We want to know at which number of layers the minimum direct gap of InS (C2/m) comes to 1.777 eV, allowing a deviation of 0.040 eV. Calculations with PBE+D3(BJ) in the unnamed plane-wave code give the answer. The set of allowed settings is limited to 1, 2, 3 and 5 layers.

The first run, at 5 layers, gives 1.368 eV. The first run was made at an extreme setting, and the result was below the target. This leaves settings on one side only. We therefore try 3 layers next and obtain 1.791 eV. That is close enough to 1.777 eV, and no further runs are needed.